The task is to determine at which strain along [010] under uniaxial stress the band gap of WO3 (P2_1/c) comes to 3.20 eV within 0.01 eV. Each run is a GLLB-SC calculation in GPAW 26.7.0. We start from structures that had already been relaxed with PBEsol. We are restricted to the settings -4.5, -3, -1.5 and 0 %, and no other runs can be performed.

We begin at -3 % and obtain 3.33 eV. We are above the target and do not yet know the direction to move in, so we calculate at -4.5 % as well and get 3.42 eV. The straight line through the two latest runs meets the target at about -0.8 %. Taking the nearest available setting, -1.5 %, we find 3.27 eV. A linear estimate from the last two points puts the target at roughly -0.1 %, so the next run is at 0 %, the nearest setting we can use. It yields 3.20 eV. This falls within the tolerance, and with it the search ends after four runs in all.